# Which strain along [111] under uniaxial stress brings the density of PtMo3 (Pm-3n) to a set value

We look for the strain along [111] under uniaxial stress that brings the density of PtMo3 (Pm-3n) to 12.60 g/cm³, allowing a deviation of 0.01 g/cm³. The runs are EAM calculations carried out in LAMMPS 22 Jul 2025. Here the available settings are -2.4, -1.6, -0.8 and 0 %, and results exist for no others.

At 0 %, the first run gives a value of 12.50 g/cm³. As the value we have is too low, we use the fact that stretching a crystal usually lowers its density to decide where to go next. This points to -1.6 %, for which the calculation gives 12.57 g/cm³. The linear estimate from the last two runs is about -2.29 %, so the next run is at the nearest available setting, -2.4 %. It gives 12.60 g/cm³. With this result inside the tolerance, the search is finished.

Taken together, the runs described so far are these, listed in the order in which they were performed:

```
strain (%)  density (g/cm³)
0                     12.50
-1.6                  12.57
-2.4                  12.60
```